Searching among crystals of two elements for a given longitudinal speed of sound

The task: find which of 13 crystals of two elements reaches a longitudinal speed of sound of 6.218 km/s, within 0.200 km/s, calculating one candidate at a time with optB88-vdW in VASP.

For each candidate, the volume per atom is known from earlier calculations:

| candidate | structure | volume per atom (Å³) |
|---|---|---|
| ScN | rock salt | 11.427 |
| Li2Se | antifluorite | 18.058 |
| TiN | rock salt | 9.563 |
| Al2Co | antifluorite | 14.985 |
| AlRh | CsCl type | 13.510 |
| NbMo2 | I4/mmm | 16.529 |
| TiAl | P4/mmm | 16.111 |
| YSn3 | Cu3Au type | 26.342 |
| AlNi | P4/mmm | 12.032 |
| FeIr3 | Cu3Au type | 14.082 |
| AlCo | CsCl type | 11.500 |
| GeTe | NiAs type | 28.195 |
| IrW | Pmma | 15.239 |

Earlier results for crystals of two elements show that those with a larger volume per atom mostly have lower values of longitudinal speed of sound. This guides the choice.

Calculated first, Al2Co gives 6.632 km/s. This is more than the target, which points toward a larger volume per atom. TiAl, with 16.111 Å³, gives 7.259 km/s. Against the rule of thumb, TiAl moved the result away from the target. The volume per atom alone does not decide, and the search continues. Since the result is too high, we go to a larger volume per atom: Li2Se, at 18.058 Å³, gives 4.980 km/s. Through the last two results, a straight line meets the target near a volume per atom of 17.000 Å³. NbMo2, with 16.529 Å³, is closest of those left and gives 6.158 km/s. After four runs, NbMo2 reaches the target with 6.158 km/s.